### Value of the biaxial strain in the (0001) plane for a chosen in-plane stress in AlGa5P6 (P3m1)

The in-plane stress of AlGa5P6 (P3m1) should reach 1.8 GPa, within 0.2 GPa. The biaxial strain in the (0001) plane needed for this is found from PET-OMat-S calculations in UPET 0.3.1. Calculations are available only at the following settings: -1, -0.5, +0.5 and +1 %.

A first run is made at -1 %. It gives -1.8 GPa.
Because more stretching needs more tensile stress and the value so far is too low, -0.5 % is the setting to try next. It gives -0.9 GPa.
A straight line through the last two runs reaches the target at about +1.00 %. The nearest available setting, +1 %, gives 1.9 GPa.
This is within the tolerance, which ends the search after three runs.